### Biaxial strain in the (0001) plane required for a given density of Si3Sn2C (P3m1)

Question: at which biaxial strain in the (0001) plane does the density of Si3Sn2C (P3m1) reach 4.24 g/cm³, within 0.01 g/cm³? Calculations with PET-OMat-S in UPET are used to answer it. The available settings are restricted to 0, +1.5, +3 and +4.5 %.

Run 1 is made at 0 %. Result: 4.34 g/cm³. +3 % is chosen next because the value so far is too high and stretching a crystal usually lowers its density. It gives 4.15 g/cm³. Fitting a straight line to the last two results puts the target near +1.6 %. The run is made at +1.5 %, the nearest available setting, and gives 4.24 g/cm³. The target is met at +1.5 %, with 4.24 g/cm³, after three runs.